Selecting from crystals that contain beryllium a crystal with a required density of states near the Fermi level

The question in this section is which of 10 crystals that contain beryllium has a density of states near the Fermi level of 0.41 states/eV per atom, to within 0.02 states/eV per atom. The density of states near the Fermi level was calculated one candidate at a time with PBEsol in ABINIT.

The table below gives the mean atomic mass of every candidate, which was known beforehand.

```
candidate      structure  mean atomic mass (u)
BeCuSn2As4           I-4                    76
Be2PbP2            P-3m1                    57
Be2Si       antifluorite                    15
Ta2Be             I4/mcm                   124
Be2HgP2            P-3m1                    56
BePd           CsCl type                    58
ZnBe3TeO3             Pm                    34
BeSn2PbAs4           I-4                    94
Be2Ge       antifluorite                    30
VBeFe2           Heusler                    43
```

Among crystals that contain beryllium, previous results show that the density of states near the Fermi level is mostly higher where the mean atomic mass is higher, so the choice was guided by the mean atomic mass.

1. First, ZnBe3TeO3 was calculated, and the result is 0.08 states/eV per atom.
2. The result falls short of the target, so BePd was chosen for its higher mean atomic mass (58 u). It gives 0.40 states/eV per atom.

This is close enough to 0.41 states/eV per atom to meet the tolerance, so this crystal is the one that was wanted.